This search looks for the biaxial strain in the (001) plane that gives Ge3Sn5O8 (P4mm) a volume per atom of 15.691 Å³, within 0.020 Å³. All runs use r2SCAN+rVV10 in VASP. The choice is limited to -0.75, 0, +0.75 and +1.5 %. Runs at other settings are not possible.

First setting 0 %. The value comes out as 15.847 Å³.

Stretching a crystal usually gives it more volume. The value so far is too high. So −0.75 % is tried next. It gives 15.704 Å³. The value is within the tolerance. The target was 15.691 Å³. Runs made: two runs.